At which biaxial strain in the (001) plane does the minimum direct gap of LiHf2BiO6 (C2/m) reach 3.195 eV, within 0.010 eV? Calculations with PBE in VASP 6.6.1 answer this. Calculations can be done at -1.6, -0.8, 0, +0.8 and +1.6 % and at no other setting.

The search begins at 0 %, with a result of 3.246 eV.
Too high as it stands, the result leaves the direction open, so a second run is made at +1.6 %, giving 3.341 eV.
By a linear estimate from the last two runs, the target lies at about −0.86 %. The next run is at −0.8 %, the nearest available setting, and gives 3.197 eV.
The result lies close enough to 3.195 eV, so the search stops after three runs.